**Searching among crystals of space group R-3m for a prescribed mean nearest-neighbour distance**

Among 10 crystals of space group R-3m, a crystal with a mean nearest-neighbour distance of 2.4661 Å within 0.0300 Å is sought. The candidates are calculated one after another with MACE-MPA-0 in MACE 0.3.16.

For all candidates the mean atomic mass is available beforehand, as given below.

| candidate | mean atomic mass (u) |
|---|---|
| Cu4Pt | 89.9 |
| Ca8ZnCuO10 | 30.5 |
| Cd3HgSe4 | 106.7 |
| TaMo3 | 117.2 |
| MnFe | 55.4 |
| Li7AgO4 | 18.4 |
| Cu2ICl | 72.4 |
| Sc4Cu3AgO8 | 37.9 |
| MgPbS2 | 73.9 |
| Zr2HfNbO8 | 48.5 |

Earlier results indicate that, within crystals of space group R-3m, the mean nearest-neighbour distance mostly rises with the mean atomic mass: those with a higher mean atomic mass have a larger mean nearest-neighbour distance. The search was directed on this basis.

A value of 1.8619 Å is found for the first candidate, Li7AgO4.

This result is too low, so a crystal with a higher mean atomic mass is taken next: Cu2ICl, with a mean atomic mass of 72.4 u. It gives 2.6964 Å.

A straight-line estimate through the latest two results gives a mean atomic mass of about 57.5 u. Of the candidates not yet calculated, MnFe lies nearest, at 55.4 u, and yields 2.4683 Å.

The target of 2.4661 Å is reached within the tolerance, and the search was completed after three runs with this crystal.